Searching among crystals that contain zinc for a wanted minimum direct gap

Which of 9 crystals that contain zinc has a minimum direct gap of 2.7 eV, within 0.1 eV? To find out, the minimum direct gap is calculated for one candidate at a time with optB88-vdW in CP2K 2026.2. Before the search begins, it helps to recall the volume per atom of each candidate, which earlier calculations have already provided. These values are given in the following table.

| candidate | structure | volume per atom (Å³) |
|---|---|---|
| ZnCdTeSe | R3m | 30.02 |
| Zn3CdSeS3 | P3m1 | 22.59 |
| Mg5ZnO6 | P-6m2 | 11.61 |
| ZnPbS2 | R3m | 27.20 |
| ZnGeSn2O4 | P4mm | 17.87 |
| ZnHgSn2O6 | R3 | 12.95 |
| HfZnCu2S4 | I-42m | 20.31 |
| ZnCdSe2 | R3m | 26.80 |
| LiZnP | half-Heusler | 16.13 |

For crystals that contain zinc, earlier results suggest that the volume per atom and the minimum direct gap tend to move in opposite directions: a larger volume per atom mostly comes with a smaller minimum direct gap. This guides the choice of candidates.

1. Our first calculation is for ZnGeSn2O4, and it returns a minimum direct gap of 1.9 eV.
2. That result is too low, so a crystal with a smaller volume per atom comes next: Mg5ZnO6, whose volume per atom is 11.61 Å³. It gives 2.7 eV.

This crystal is therefore the one the search was looking for.